## Screening crystals that contain bismuth by maximum zone-centre phonon frequency without LO shift

Here is the search for a maximum zone-centre phonon frequency without LO shift of 698.0 cm⁻¹, within 20.0 cm⁻¹, among 10 crystals that contain bismuth. Each candidate was calculated in turn with PBE in the unnamed plane-wave code.

The table below collects the mean nearest-neighbour distance of the candidates from earlier calculations.

| candidate | structure | mean nearest-neighbour distance (Å) |
|---|---|---|
| Pd2SnBi | P-6m2 | 2.81 |
| LaSc2BiO6 | P-3m1 | 2.14 |
| AgBiO2 | C2/c | 2.24 |
| NbPb2BiO6 | P4/mmm | 2.25 |
| CuAuSnBi | P3m1 | 2.74 |
| BiPO5 | Cc | 1.61 |
| LaGa2BiO6 | P-3m1 | 2.04 |
| AlBiO3 | R32 | 2.04 |
| BaCdBiF | P4/nmm | 2.88 |
| TaNb2Bi3 | Cm | 2.89 |

To choose, I relied on what earlier results show for crystals that contain bismuth: where the mean nearest-neighbour distance is larger, the maximum zone-centre phonon frequency without LO shift is mostly lower. I started with BiPO5, which gave 1167.5 cm⁻¹. Since the result was too high, I moved to a crystal with a larger mean nearest-neighbour distance, AgBiO2 (2.24 Å), and got 373.2 cm⁻¹. That is too low, so the next candidate needed a smaller mean nearest-neighbour distance: LaGa2BiO6, with 2.04 Å. It gave 691.2 cm⁻¹. This one fits, and the search ended after three runs.